**Finding the share of In replaced by Al that gives In4SbAsP2 (Pm) a chosen estimated Vickers hardness**

This section determines the share of In replaced by Al that brings the estimated Vickers hardness of In4SbAsP2 (Pm) to 3.93 GPa within 0.06 GPa. The calculations use PET-OMat-S+D3(BJ) in UPET 0.3.1. The setting must come from the list 0, 25, 50, 75 and 100 %, as these are the only values at which a run is possible.

The search opens with a run at 50 %. It yields 4.57 GPa. The result lies above the target. Since a single run does not show the direction, we try 75 % next and obtain 5.17 GPa.

A linear estimate from the last two runs places the target near 23 %. We run at 25 %, the closest available setting, and obtain 3.90 GPa. This lies within the tolerance, and the search ends after three runs.